Calculations with PBEsol in GPAW 26.7.0 are used to determine the pressure at which the net spin moment per atom of Co2PdRuGe2 (P-6m2) equals 0.291 μB, within 0.020 μB. All structures used here had been relaxed beforehand, with PBE. It is assumed that runs are possible at 0, 5, 10 and 20 GPa and at no other settings.

A first run is made at 0 GPa, and a value of 0.366 μB is obtained. The first run is made at an extreme setting and yields a value that is too high. The remaining settings all lie on one side of it, so 5 GPa is chosen next. The result is 0.295 μB. Since this lies within the tolerance, no further run is needed.